The question for ZrHf3O8 (Cmmm) is at which pressure its volume per atom reaches 10.724 Å³, within 0.040 Å³. I am answering it with MACE-MPA-0 calculations in MACE. I have set up calculations at 0, 5, 10 and 15 GPa only. Settings between these values are not possible.

My first calculation was at 10 GPa. The result is 10.615 Å³.

The value so far was too low. Since pressure lowers the volume per atom, I moved to 0 GPa, on the side this points to, and obtained 11.020 Å³.

A straight line through the last two runs reaches the target at about 7.3 GPa. The nearest available setting is 5 GPa, which gives 10.806 Å³.

The results for 5 GPa and 10 GPa, two neighbouring settings, bracket the target of 10.724 Å³, but both are outside the tolerance, so the search ends without a match. My closest result is 10.806 Å³, for 5 GPa. A straight line between the two results meets the target at about 7.1 GPa.